This report tracks a search for the biaxial strain in the (001) plane that brings the phonon-limited hole mobility at 300 K in the strained plane of Zn2SeS (P-4m2) to 106.9 cm²/(V s) within 2.0 cm²/(V s), using PBEsol in Quantum ESPRESSO. Mobilities combine HSE06 bands (VASP) with GGA electron–phonon couplings (Quantum ESPRESSO). The available settings are limited to -3, -2, -1 and 0 %.

At 0 %, the first run gives 78.5 cm²/(V s). Result of the first run: too low, at the end of the range of settings. The search therefore continues on the one remaining side, with -1 %, which gives 95.2 cm²/(V s). A linear estimate from the last two runs puts the target near -1.7 %. We run at -2 %, the closest available setting, and get 107.4 cm²/(V s). The result meets the target of 106.9 cm²/(V s) within tolerance, and the search is complete.

Summary of all runs so far, in the order they were made:

| strain (%) | phonon-limited hole mobility at 300 K in the strained plane (cm²/(V s)) |
|---|---|
| 0 | 78.5 |
| -1 | 95.2 |
| -2 | 107.4 |